The search seeks, among 11 crystals that contain nickel, one with a mean nearest-neighbour distance of 2.402 Å to within 0.030 Å, calculating each candidate in turn with LDA in CP2K.

The table lists the known mean atomic mass of every candidate.

| candidate | structure | mean atomic mass (u) |
|---|---|---|
| FeCo2Ni | P4/mmm | 58 |
| NiSi | Pnma | 43 |
| CrNiB8 | C2/m | 20 |
| YNiC2 | Amm2 | 43 |
| ZnNi3C | Pm-3m | 51 |
| TiZnNi2 | Heusler | 58 |
| ZrNiSi2 | Pmn2_1 | 52 |
| NiCu2Ag3Sn2 | R3m | 93 |
| Ti4Ni4Si3Ge | Pm | 49 |
| LaNi2Sn2 | I4/mmm | 99 |
| Ni6Sn2B | P-62m | 67 |

In earlier results for crystals that contain nickel, those with a higher mean atomic mass mostly showed a larger mean nearest-neighbour distance. Candidates are chosen with this in mind.

The first calculation, of NiSi, yields 2.238 Å. Since the value is too low, FeCo2Ni follows, with its higher mean atomic mass of 58 u. The result is 2.440 Å. The value is too high. ZrNiSi2 is calculated next, because its mean atomic mass of 52 u is lower. The result is 2.415 Å. This crystal is therefore the one sought, and the search ends.